The minimum direct gap of crystals of space group P-4m2 that contain oxygen and the search for a target value

The question is which of 9 crystals of space group P-4m2 that contain oxygen has a minimum direct gap within 0.030 eV of 1.918 eV. Calculations with LDA in FLEUR are made for one candidate after another. The structures were not relaxed at the level used here. They were relaxed beforehand with PBE. The table below gives the known mean atomic mass for every candidate.

```
candidate  mean atomic mass (u)
LaNbO4                     49.3
YNbO4                      41.0
ZrSnO4                     45.7
HfSnO4                     60.2
MgZnO2                     30.4
LaTaO4                     64.0
LuTaO4                     70.0
YTaO4                      55.6
TiGeO4                     30.7
```

Earlier results for crystals of space group P-4m2 that contain oxygen show that those with a higher mean atomic mass mostly have a larger minimum direct gap. This guides the choice of candidates.

The first candidate, YTaO4, gives 2.716 eV. The result is above the target. The next candidate, MgZnO2, has a lower mean atomic mass of 30.4 u and gives 1.824 eV. A straight line through the last two points indicates a mean atomic mass of about 33.1 u, and TiGeO4, whose mean atomic mass of 30.7 u is the nearest among the rest, returns 1.901 eV. This value is within the tolerance. The search thus ends after three runs with this crystal.